We want the share of Bi replaced by Sb at which BiS2 (C2/m) has a formation energy of -0.3997 eV/atom, to within 0.0040 eV/atom, and we find it with rev-vdW-DF2 calculations in VASP 6.6.1. Runs are possible at 0, 25, 50, 75 and 100 %, and at no other settings.

We start at 100 % and get -0.3462 eV/atom.

The opening run sat at one end of the range of settings, and its value was too high. With only one direction left to explore, we move to 50 %, which produces -0.3829 eV/atom.

Drawing a straight line through the last two results puts the target near 27 %. We take 25 %, the closest setting on offer, and get -0.4024 eV/atom.

That is within the tolerance, so the search ends here after three runs.